The volume per atom of TaNb2V2N5 (R3m) should come to 9.670 Å³, within 0.010 Å³. I searched for the pressure that does this, using PET-OMAD-S in UPET. We can only run it at 0, 2, 4, 6 and 8 GPa.

The first run, at 4 GPa, gave 9.602 Å³.
We are too low at this point. It is known that pressure lowers the volume per atom. That points to 0 GPa, which gives 9.731 Å³.
Drawing a straight line through the last two points gives about 1.9 GPa. The closest I could run was 2 GPa, which gave 9.666 Å³.
This lies within the tolerance of the target. The search took three runs.